For SrTiO3 (cubic perovskite), the volume per atom should reach 11.6 Å³, within 0.1 Å³. The biaxial strain in the (110) plane needed is found with PBE in VASP. Calculations are available only at -3.6, -2.4, -1.2 and 0 %.

At 0 %, the first run gives 12.2 Å³.

So far the result is too high, and stretching a crystal usually gives it more volume. The search therefore continues with -2.4 %, giving 11.8 Å³.

Through the last two results, a straight line meets the target at about -3.6 %, so the next run is at -3.6 %. It gives 11.6 Å³.

The result is within the tolerance, and no further run is needed.